### Setting the density of Cs4I3Br (Im-3m) by adjusting the pressure

I search for the pressure at which the density of Cs4I3Br (Im-3m) comes to 5.47 g/cm³, accepting a deviation of 0.07 g/cm³. Each run is a PBE calculation in CP2K. Runs are only possible at 0, 1.5, 3 and 6 GPa.

A first run at 0 GPa yields 4.19 g/cm³. With the value too low, I use the fact that pressure raises the density and pick 1.5 GPa next. This gives 4.66 g/cm³. The straight line through the last two runs crosses the target at about 4.1 GPa. I therefore calculate at 3 GPa, the nearest setting, which yields 5.00 g/cm³. From the last two points, a straight line gives roughly 5.1 GPa. The closest setting I can use is 6 GPa, and it gives 5.51 g/cm³. With this I have met the target of 5.47 g/cm³ after four runs.

The table below lists every run I made, in the order I made them.

\begin{tabular}{lr}
\hline
pressure (GPa) & density (g/cm³) \\
\hline
0 & 4.19 \\
1.5 & 4.66 \\
3 & 5.00 \\
6 & 5.51 \\
\hline
\end{tabular}